# A target volume per atom for LaNi2 (cubic Laves) and the biaxial strain in the (110) plane that yields it

This search concerns LaNi2 (cubic Laves). We want its volume per atom to come to 16.574 Å³, within 0.010 Å³, by choosing the biaxial strain in the (110) plane. Each setting is calculated with PET-OMat-S in UPET. The runs are limited to -1, -0.5, 0, +0.5 and +1 %.

The first setting tried is -1 %. It yields 16.361 Å³.
So far the result is too low. Since stretching a crystal usually gives it more volume, we move to -0.5 %. The result is 16.428 Å³.
Draw a straight line through the last two results. It meets the target near +0.59 %. The closest setting we can use is +0.5 %, which gives 16.568 Å³.
This value is close enough to the target. No further runs are needed.